## Finding the right strain along [001] under uniaxial stress for a target mean nearest-neighbour distance of W2MoO9 (Cmmm)

At what strain along [001] under uniaxial stress is the mean nearest-neighbour distance of W2MoO9 (Cmmm) equal to 1.8995 Å, within 0.0010 Å? We settle this with PBE calculations in Quantum ESPRESSO 7.5. Calculations can be done at -1.5, 0, +1.5 and +3 % and at no other settings.

A first run at 0 % comes out at 1.9120 Å. We are too high at the moment. Recall that stretching a crystal usually moves its atoms apart. Following that, we try -1.5 % next, which gives 1.8992 Å. This lands close enough to 1.8995 Å, and we stop.